Target: a lattice parameter c of 11.0397 Å for TaVSe5 (I4mm), tolerance 0.0900 Å. Variable: pressure. Calculations: PET-OMAD-S in UPET. The set of permitted settings is 0, 1.5, 3 and 4.5 GPa. Runs outside this set are not possible.

Starting at 3 GPa, the calculation gives 10.5685 Å. The current value is too low. Since pressure usually shortens the lattice parameters, the next run uses 0 GPa. It gives 11.4892 Å. From a straight line through the two latest results, the target falls at roughly 1.5 GPa. The closest available setting is 1.5 GPa. It yields 11.0957 Å. The result meets the target of 11.0397 Å within tolerance. The search ends after three runs.